Lattice parameter a as a selection criterion for crystals of space group R3c that contain oxygen

The task is to find, among 9 crystals of space group R3c that contain oxygen, one with a lattice parameter a of 5.351 Å ± 0.020 Å. The candidates are calculated one after another with SevenNet-l3i5 in SevenNet 0.13.0.

For all candidates the mean atomic mass is known in advance:

<table>
<tr><th>candidate</th><th>mean atomic mass (u)</th></tr>
<tr><td>TiIrO3</td><td>57.62</td></tr>
<tr><td>YGaO3</td><td>41.33</td></tr>
<tr><td>ZnGeO3</td><td>37.20</td></tr>
<tr><td>HfNiO3</td><td>57.04</td></tr>
<tr><td>ZnSiO3</td><td>28.29</td></tr>
<tr><td>ZnSnO3</td><td>46.42</td></tr>
<tr><td>HfZnO3</td><td>58.37</td></tr>
<tr><td>ZrNiO3</td><td>39.58</td></tr>
<tr><td>SnPbO3</td><td>74.78</td></tr>
</table>

Among crystals of space group R3c that contain oxygen, earlier results show a common trend: the higher the mean atomic mass, the larger the lattice parameter a, in most cases. This trend directs the search.

First, HfNiO3 is calculated, with a lattice parameter a of 5.250 Å. The value is too low. Moving to a higher mean atomic mass, we calculate TiIrO3, whose mean atomic mass is 57.62 u, and obtain 4.914 Å. The result for TiIrO3 moved away from the target, contrary to the rule of thumb. The mean atomic mass is therefore not all that determines the result. The search continues. Since the value falls short of the target, we turn to a crystal with a higher mean atomic mass, SnPbO3 (74.78 u). Its result is 5.863 Å. The value is too high. Moving to a lower mean atomic mass, we calculate HfZnO3, whose mean atomic mass is 58.37 u, and obtain 5.343 Å. The search ends with HfZnO3, which gives 5.343 Å, close enough to 5.351 Å. This took four runs.